Screening crystals of space group Imm2 that contain germanium by transverse speed of sound

We search 10 crystals of space group Imm2 that contain germanium for a transverse speed of sound of 3.56 km/s, within 0.08 km/s, using PBEsol calculations in the unnamed code, one candidate after another.

The following table gives the mean atomic mass, which is known in advance for all candidates:

```
candidate     mean atomic mass (u)
Ge3Sn3N8                      49.0
TiSiGeSnO8                    32.9
TiVGe2                        61.0
SiGe3Sn2                      80.6
W4Si7Ge                       83.7
SiGeSnPbO8                    46.2
Cu2GeTeS2                     65.2
Si5Ge7Sn2                     63.3
Li3Co4Ni2Ge3                  49.3
Cu2GeTe3                      97.1
```

Among crystals of space group Imm2 that contain germanium, earlier results show that a higher mean atomic mass mostly goes with a lower transverse speed of sound. We use this to choose the next candidate.

The search begins with SiGe3Sn2, whose transverse speed of sound is 2.68 km/s. With the value below the target, TiVGe2 is chosen for its lower mean atomic mass of 61.0 u. It yields 2.33 km/s. Contrary to the rule of thumb, the result for TiVGe2 lies further from the target, which shows that mean atomic mass is not all that matters. We carry on. Since the result is too low, we pick a crystal with a lower mean atomic mass, namely TiSiGeSnO8 (32.9 u), and get 4.69 km/s. The last two results, joined by a straight line, point to a mean atomic mass of about 46.4 u. Of those left, SiGeSnPbO8 with 46.2 u is nearest. It yields 3.59 km/s. At 3.59 km/s, SiGeSnPbO8 meets the target, and the search ends after four runs.